This study searches 12 films that contain arsenic for an ionisation energy of 4.623 eV within 0.030 eV. Each candidate is evaluated in turn with PBEsol as implemented in GPAW. The table below gives the band gap of each candidate, taken from previous calculations.

```
candidate	crystal structure	film	band gap (eV)
GaIn2As3(100)	Imm2	6.3 Å	0.32
AlGaAg2As2I2(100)	C2	6.1 Å	1.15
BaZn2AsP(101)	–	8 Å, P at the surface	0.65
AlGa2As2P(11-20)	P3m1	4.0 Å	1.74
Al2BAs3(010)	–	11 Å, As at the surface	0.57
AlGaInAs3(010)	Imm2	4.1 Å	1.35
In2BAs3(11-20)	P3m1	6.0 Å	0.34
Al2GaAs3(100)	I-4m2	10.1 Å	0.68
Ga4SbAs3(010)	Cm	8.2 Å	1.16
Ca2Si2As3Br3(010)	Cm	6.2 Å	1.37
Al2In3As5(100)	Imm2	6.3 Å	0.44
AlInAs2(11-20)	R3m	8.3 Å	1.13
```

Among films that contain arsenic, previous calculations show that a larger band gap generally accompanies a higher ionisation energy. The selection is informed by this correlation.

1. AlInAs2(11-20) is calculated first and gives 5.203 eV.
2. The result is above the target, so In2BAs3(11-20), with a smaller band gap of 0.34 eV, is calculated next and gives 4.605 eV.

As this matches the target within the tolerance, the crystal sought has been found and the search terminates.